### Locating the strain along [0001] under uniaxial stress that yields a desired transverse strain for Li2TaNbO6 (R3)

For Li2TaNbO6 (R3), we vary the strain along [0001] under uniaxial stress until the transverse strain matches 0.44 % to within 0.04 %, calculated with PBE in VASP 6.6.1. Runs can be carried out only at -1.6, -0.8, +0.8 and +1.6 %, with no intermediate settings.

A first calculation at +1.6 % returns -0.40 %. The value obtained so far is too low. It is known that a crystal that is stretched in one direction usually shrinks across it, so the search moves to +0.8 % and obtains -0.21 %. Linear estimation from the two latest runs gives about -1.94 %. The nearest available setting is -1.6 %, which returns 0.43 %. The search is complete after three runs, since this value matches the target within the tolerance.